We have 12 crystals of space group P3m1 that contain nitrogen and want the one whose minimum direct gap is 1.012 eV, within 0.070 eV. Each candidate gets its own PBEsol calculation in the unnamed plane-wave code, one after another.

Earlier calculations provide the formation energy for all of the candidates, collected in this table:

| candidate | formation energy (eV/atom) |
|---|---|
| MgGeAsN | −0.356 |
| AlInBN3 | −0.425 |
| Ga2InBN4 | −0.234 |
| ZrZnN2 | −1.020 |
| Sc4AlBN6 | −1.323 |
| YAlInN3 | −0.838 |
| MgGePN | −0.421 |
| MgTiN2 | −1.291 |
| Al2Ga3InN6 | −0.727 |
| TiZnN2 | −0.925 |
| Y3ScIn4B4N12 | −0.465 |
| HfZnN2 | −1.060 |

We lean on earlier results for crystals of space group P3m1 that contain nitrogen here, which show that those with a higher formation energy mostly have a smaller minimum direct gap.

Our first pick is HfZnN2. It comes out at 2.474 eV. The value lies above the target. A crystal with a higher formation energy should help, so MgGeAsN (−0.356 eV/atom) is next, giving 0.989 eV. That settles it: this crystal is the one we were looking for.